In this section I try to find which of 14 crystals that contain titanium has an electron–phonon coupling constant of 0.39 to within 0.03, calculating the electron–phonon coupling constant of one candidate after another with PBEsol in the unnamed code.

From earlier calculations, the Drude plasma energy is available for every candidate, as shown in the following table.

| candidate | structure | Drude plasma energy (eV) |
|---|---|---|
| TiAu | P4/nmm | 4.017 |
| TiAl3 | Cmmm | 5.318 |
| TiVB2 | P4/mmm | 5.957 |
| Ti2AlRu3 | P4/mmm | 4.972 |
| TiVIrMo | F-43m | 3.152 |
| TiWC2 | P-6m2 | 3.956 |
| HfTiSi2 | P4/mmm | 2.319 |
| TiWSi2Ge2 | F222 | 3.617 |
| TiTaNbC3 | I4mm | 6.465 |
| TiNbPtRu | P4mm | 3.865 |
| HfTi2C2N | P-3m1 | 5.109 |
| TiTaMo2 | P4mm | 6.586 |
| Zr2TiN3 | I4/mmm | 7.237 |
| TiTa2C3 | P-3m1 | 6.663 |

Since earlier results for crystals that contain titanium show that a higher Drude plasma energy generally comes with a larger electron–phonon coupling constant, this was used as a guide in the search.

The search begins with TiAu, for which the calculation gives 0.23.

This is too low, so the next candidate should have a higher Drude plasma energy: HfTi2C2N, with a Drude plasma energy of 5.109 eV, which gives 0.36.

This value is sufficiently close to the target, so this crystal is the one the search was aiming for.